**Search over pressure for a target density in HfTiN2 (P4/mmm)**

For HfTiN2 (P4/mmm), we searched for the pressure at which the density equals 10.35 g/cm³ to within 0.02 g/cm³, using PBEsol as implemented in VASP. Only the settings 0, 2.5, 5, 7.5 and 10 GPa are accessible in these calculations.

At 0 GPa, the first calculation yields 10.11 g/cm³. At this point the value is too low. It is known that pressure raises the density. Following this, we chose 5 GPa, which gives 10.28 g/cm³.

A straight line through the last two runs reaches the target at about 7.1 GPa. The nearest available setting is 7.5 GPa, which gives 10.36 g/cm³. The result falls within the tolerance, which completes the search after three runs.